The task was to determine at which biaxial strain in the (0001) plane Zn6Te3SeS2 (P31m) has an in-plane stress of 1.909 GPa to within 0.200 GPa. I answered it with PBEsol runs in the unnamed code. I can only run calculations at the following settings: -1.6, -0.8, +0.8 and +1.6 %.

At -0.8 %, the first result was -0.970 GPa. The last value was too low. Because more stretching needs more tensile stress, I chose +0.8 % for the next run, and it gave 0.916 GPa. The linear estimate from the two latest runs is +1.64 %. Taking the nearest setting, +1.6 %, I obtained 1.779 GPa. The result lies within the tolerance of the target, so no further runs are needed.